# Matching a target band gap within a set of crystals of space group Imm2

We want to find which of 10 crystals of space group Imm2 has a band gap of 1.397 eV, within 0.070 eV. We calculate the band gap for one candidate at a time with LDA in Quantum ESPRESSO 7.5. For the geometry, we rely on a prior relaxation with PBEsol. We already know the mean atomic mass of all candidates, as the following table shows.

```
candidate,mean atomic mass (u)
Al3As2P,44
HfTaW2Mo2,153
MgZn2O3,34
Al3AsP2,36
BaCaZr2O6,46
CoCuAg,77
YScInN3,48
Si5Ge,36
ZnCdHgSe3,103
CaTi2PbO6,44
```

Earlier results show a trend for crystals of space group Imm2. When their mean atomic mass is higher, their band gap is mostly smaller, so I let this guide the choice.

For the first candidate, Si5Ge, we obtain 0.461 eV.

Since the last value is too low, the next candidate is MgZn2O3, with a lower mean atomic mass of 34 u. We obtain 1.450 eV.

The search stops here, after two runs, because this crystal meets the target closely enough.